Matching a desired surface energy within a set of films that contain tungsten

Here we search 9 films that contain tungsten for one with a surface energy of 1.3 J/m², accepting a deviation of 0.1 J/m². The calculations, made one candidate at a time, use r2SCAN in the unnamed plane-wave code.

Before we begin, it is helpful to see the mean nearest-neighbour distance of each candidate. The values in the table come from earlier calculations.

```
candidate        crystal structure    film  mean nearest-neighbour distance (Å)
WP2(010)                      C2/m   7.9 Å                               2.3843
Al5W(10-10)                 P6_322  12.8 Å                               2.6770
WMo2C3(11-20)                P-6m2   4.3 Å                               2.0700
WN(11-20)                  WC type   8.6 Å                               2.1273
RuWO4(001)                 P-42_1m  11.3 Å                               1.8741
TiW(010)                      Cmmm  11.3 Å                               2.6879
NbWSi2C4(11-20)               P3m1   7.8 Å                               1.9016
AlWO4(010)                  P2_1/c   4.5 Å                               1.8054
W2C(010)                      Pbcn  12.1 Å                               2.0831
```

To choose among the candidates, we can draw on earlier results for films that contain tungsten. In these, crystals with a larger mean nearest-neighbour distance mostly have a higher surface energy. We begin with WMo2C3(11-20). Its surface energy comes out as 3.8 J/m². This is too high, so we next choose a crystal with a smaller mean nearest-neighbour distance: AlWO4(010), whose mean nearest-neighbour distance is 1.8054 Å. It gives 1.1 J/m². Assuming a straight line through the two most recent points, the target should correspond to a mean nearest-neighbour distance of about 1.8250 Å. We therefore calculate RuWO4(001), whose mean nearest-neighbour distance of 1.8741 Å is closest, and obtain 1.8 J/m². In summary, the search closes without a result. The results so far and the guiding rule point to a mean nearest-neighbour distance between 1.8054 Å and 1.8741 Å, but no untried candidate lies in that range. Across three runs, the closest value was 1.1 J/m², obtained for AlWO4(010).